Let us find, among 10 nickel-doped crystals, one whose change in volume per atom is -0.67 % within 0.03 %. We calculate the candidates one by one with rigid-ion Morse in LAMMPS.

Earlier calculations give the distance to the site's neighbours for each candidate, as listed here.

| candidate | crystal structure | defect | mean distance to neighbours (Å) |
|---|---|---|---|
| TiMnO3 | R3c | Ni-doped, cell of 40 atoms | 2.183 |
| ZnO | zinc blende | Ni-doped, cell of 54 atoms | 1.973 |
| MgZnO2 | R3m | Ni-doped, cell of 28 atoms | 1.981 |
| MgZn4O5 | C2/m | Ni-doped, cell of 30 atoms | 2.092 |
| Mg3MnO4 | C2/m | Ni-doped, cell of 48 atoms | 2.121 |
| MgZn3O4 | Pm | Ni-doped, cell of 32 atoms | 1.977 |
| Al2Co3GeO8 | Imm2 | Ni-doped, cell of 28 atoms | 2.055 |
| Mg2Zn3O5 | Imm2 | Ni-doped, cell of 30 atoms | 1.976 |
| MgO | rock salt | Ni-doped, cell of 54 atoms | 2.109 |
| Cr2CoO4 | spinel | Ni-doped, cell of 28 atoms | 1.970 |

Among nickel-doped crystals, a larger distance to the site's neighbours has mostly gone with a smaller change in volume per atom in earlier results, which tells us where to look. We start with Ni-doped MgZnO2, which gives 0.15 %. Too high a result points to a larger distance to the site's neighbours, and Ni-doped TiMnO3, at 2.183 Å, is calculated next, yielding -0.66 %. So this crystal is the one we were looking for.